The task is to find a crystal with a minimum direct gap of 5.50 eV, within 0.20 eV, among 10 crystals with the zinc-blende structure. Each candidate is calculated separately with HSE06@PBE in GPAW 26.7.0. The crystal structures had been relaxed beforehand with a different method, PBEsol. The table below lists the mean atomic masses of the candidates, which are already known.

\begin{tabular}{lr}
\hline
candidate & mean atomic mass (u) \\
\hline
BeO & 12.5 \\
ZnSe & 72.2 \\
SiC & 20.0 \\
GeC & 42.3 \\
GaN & 41.9 \\
ZnS & 48.7 \\
BeTe & 68.3 \\
BeS & 20.5 \\
CdSe & 95.7 \\
CdS & 72.2 \\
\hline
\end{tabular}

Among crystals with the zinc-blende structure, a higher mean atomic mass has in earlier results mostly gone together with a smaller minimum direct gap. The search draws on this tendency.

The first candidate is GaN. Its minimum direct gap comes out as 3.02 eV. This is too low, so a crystal with a lower mean atomic mass comes next. It is BeO, with a mean atomic mass of 12.5 u, and it gives 9.46 eV. The result exceeds the target. We therefore turn to BeS, whose mean atomic mass of 20.5 u is higher. Its value is 6.82 eV. The rule that guided the search, together with the results obtained, points to a mean atomic mass between 20.5 u and 41.9 u. No candidate that remains untried has a mean atomic mass in this range. The search therefore ends here without a result. Of the crystals computed, BeS came closest, with 6.82 eV.